Locating a target value of minimum direct gap among crystals that contain tellurium

This section describes a search among 13 crystals that contain tellurium for a minimum direct gap of 3.0 eV (tolerance 0.1 eV). Candidates were calculated sequentially with LAK in VASP. The structures employed here were taken from earlier relaxations performed with r2SCAN. Known values of mean atomic mass for the candidates are collected in the table below.

| candidate | structure | mean atomic mass (u) |
|---|---|---|
| HgZnTe2 | R3m | 130 |
| Cs2TeCl6 | Fm-3m | 67 |
| Ge2BiSbTe5 | Cm | 124 |
| CdPb2Te2Se | I4/mmm | 143 |
| Sc4TeSeO4 | Cmmm | 45 |
| AlTlCdTe4 | I-4 | 122 |
| Cd6TeS5 | C2 | 80 |
| SnPbTeSe | P4/nmm | 133 |
| Ga4TeSeS2 | Fmm2 | 69 |
| MgHg2Te3 | I-4m2 | 135 |
| ZnCu2GeTe4 | I-4 | 97 |
| BaMgTe2O7 | Ama2 | 48 |
| GeSnTeSe | R3m | 99 |

Earlier results for crystals that contain tellurium show that those with a higher mean atomic mass mostly have a smaller minimum direct gap, and this trend was used to guide the choice of candidates.

For MgHg2Te3, taken first, the result is 0.5 eV. This is too low, so a crystal with a lower mean atomic mass was chosen next: BaMgTe2O7, with a mean atomic mass of 48 u. It gives 3.0 eV. Its value matches the target of 3.0 eV within the tolerance, so this is the crystal being looked for.